Screening crystals that contain silicon for a given minimum direct gap

The search covers 12 crystals that contain silicon, with the goal of a minimum direct gap of 1.1 eV to within 0.2 eV. Candidates are calculated one by one with r2SCAN+D3(BJ) as implemented in VASP 6.6.1.

Before the search, the mean atomic mass of all candidates is known. The values are given below.

```
candidate     structure  mean atomic mass (u)
Si4SnC5            P3m1                    29
SiGe7              Amm2                    67
K2ZnSiH8           P3m1                    15
ZnSiN2             P3m1                    30
MgGa2SiO6         P-6m2                    29
Si3GeO8           I-42m                    24
MgSiN2           Pna2_1                    20
SiO2               P2_1                    20
MgSiN2            I-42d                    20
Ba2Si      antifluorite                   101
Sr2Si      antifluorite                    68
Si2CO6               C2                    18
```

In earlier results for crystals that contain silicon, those with a higher mean atomic mass mostly had a smaller minimum direct gap. The search relies on this trend when choosing candidates.

The calculation for Si4SnC5, the first candidate, gives 2.6 eV. Since the result is above the target, a crystal with a higher mean atomic mass is chosen next. This is ZnSiN2, whose mean atomic mass is 30 u, and its result is 1.2 eV. This crystal meets the target of 1.1 eV within the tolerance, and the search ends after two runs.